The following question is considered: at which biaxial strain in the (0001) plane is a minimum direct gap of 0.921 eV obtained for Zr2Hf3Se7S3 (P3m1), within 0.007 eV? It is answered by calculations with rVV10 in the unnamed plane-wave code. The settings open to calculation are restricted to -0.75, 0, +0.75 and +1.5 %.

The starting point is 0 %, for which 0.941 eV is found. This value is too high. Since a single run does not show in which direction to proceed, a second run is made at -0.75 %. It gives 0.908 eV. The target of 0.921 eV lies between the results for the neighbouring settings -0.75 % and 0 %, but neither result falls within the tolerance. The closest is obtained at -0.75 %, with 0.908 eV. A linear interpolation between the two results reaches the target at about -0.45 %.